For ZnSnP2 (I-42d), the biaxial strain in the (001) plane is sought at which the in-plane stress equals 1.90 GPa within a tolerance of 0.20 GPa. The calculations use PET-MAD-S 1.6 in UPET. At settings other than -2, -1, +1 and +2 %, no runs could be done.

At +1 %, the first calculation yields 0.89 GPa.

It is known that more stretching needs more tensile stress. With the current value too low, the search therefore moves to +2 %, where the result is 1.78 GPa. The result therefore agrees with the target of 1.90 GPa within the tolerance, and no further run is needed.